The density of states near the Fermi level of 11 crystals of two elements is calculated one candidate at a time, with PBE+D3(BJ) in VASP, until one reaches 0.201 states/eV per atom within 0.010 states/eV per atom. Before these calculations, each structure was relaxed with PBE. For all candidates the mean atomic mass is known and listed below.

```
candidate,mean atomic mass (u)
LaIn3 (Cu3Au type),120.8
Hg5Sn (R32),186.9
ZnIn2 (I4/mcm),98.3
CuO (P4_2/mmc),39.8
AlAg (WC type),67.4
NaTl (CsCl type),113.7
SiC (NiAs type),20.0
Li3Al2 (R-3m),15.0
Al2In (CdI2 type),56.3
LaMg (CsCl type),81.6
LiZn (Fd-3m),36.2
```

For crystals of two elements, earlier results link a higher mean atomic mass to a higher density of states near the Fermi level in most cases. The choice follows this rule. The search starts with LiZn, which gives 0.316 states/eV per atom. This is too high, so the next candidate has a lower mean atomic mass: Li3Al2, with 15.0 u. It gives 0.198 states/eV per atom. That is close enough to the target, and this crystal is the one looked for.